For 11 crystals of four elements, the aim was to find one with a band gap of 0.43 eV, within 0.08 eV. The band gap was obtained one candidate at a time, with PBE in Quantum ESPRESSO. For each candidate the formation energy was known beforehand from earlier calculations, as shown in the following table.

| candidate | structure | formation energy (eV/atom) |
|---|---|---|
| InBBiAs | R3m | 0.311 |
| ZrHfAsC | P3m1 | -0.833 |
| Al2Ga3In3N8 | P3m1 | -0.398 |
| NaLaNi2O4 | Amm2 | -1.664 |
| SrCaTi2O6 | Amm2 | -3.121 |
| Sc2TaNbO8 | I-4 | -3.081 |
| Al3In2B3N8 | Pm | -0.479 |
| La2AlPtPb2 | Imm2 | -0.544 |
| Li2MnMo3O8 | P6_3mc | -1.970 |
| Zr2Nb3C2N3 | I4mm | -1.066 |
| LiMnPO4 | Fdd2 | -2.075 |

Earlier results for crystals of four elements show that those with a higher formation energy mostly have a smaller band gap, and this was used to guide the choice of candidates.

First, Al3In2B3N8 was calculated, with a result of 0.90 eV.

Too high a result was obtained, and the next candidate, InBBiAs, was picked for its higher formation energy of 0.311 eV/atom. Its result is 0.00 eV.

A straight line through the last two results puts the target at a formation energy of about -0.066 eV/atom. Of the candidates left, Al2Ga3In3N8 comes nearest (-0.398 eV/atom), and it gave 0.45 eV.

This lies within the tolerance, and the search was stopped after three runs, with this crystal as the result.